### Finding the biaxial strain in its plane that gives C (single layer) a desired mean nearest-neighbour distance

We ask at which biaxial strain in its plane the mean nearest-neighbour distance of C (single layer) reaches 1.4481 Å, within 0.0050 Å, and answer this with SCAN calculations in VASP 6.6.1. Runs are available at 0, +0.8, +1.6 and +3.2 % and at no other settings.

At 0 %, the starting point, the result is 1.4163 Å. The value so far is too low. Since stretching a crystal usually moves its atoms apart, the next run moved to +0.8 %, which gave 1.4276 Å.

Following a straight line through the two most recent runs, we expect the target around +2.25 %. At +1.6 %, the nearest available setting, we obtain 1.4389 Å. The direction was right, but the step was too small. A run at +3.2 % gives 1.4616 Å. The search ends without a match. Settings +1.6 % and +3.2 % are neighbours, and their results bracket the target of 1.4481 Å without either falling within the tolerance. The closest is +1.6 %, with 1.4389 Å. Interpolating linearly between them puts the target at roughly +2.25 %.